The aim is to find the biaxial strain in the (001) plane at which the density of AlGaO3 (Cm) equals 4.71 g/cm³ to within 0.01 g/cm³. Calculations were performed with PBEsol in VASP. Calculations are available only at -1.5, -0.75, 0, +0.75 and +1.5 %.

The first run, at −0.75 %, gives 4.86 g/cm³. The value obtained so far is too high, and stretching a crystal usually lowers its density. The search therefore moved to +0.75 %, where the result is 4.75 g/cm³. The last two results, connected by a straight line, meet the target at about +1.30 %. At +1.5 %, the closest available setting, the result is 4.70 g/cm³. The result agrees with the target of 4.71 g/cm³ within the tolerance, so no further runs were made.